The aim is to find the strain along [100] under uniaxial stress that brings the transverse strain of MoO3 (P2_1/m) to 0.5 %, within a tolerance of 0.1 %. The calculations are carried out with rev-vdW-DF2 in VASP. Calculations could be carried out only at the following settings: -3, -1.5, +1.5 and +3 %.

The first run, at +1.5 %, gave −0.5 %.

Since the value so far is too low and a crystal that is stretched in one direction usually shrinks across it, the search continued with −1.5 %. This run gave 0.5 %. The target is thus met within the tolerance, and the search concludes.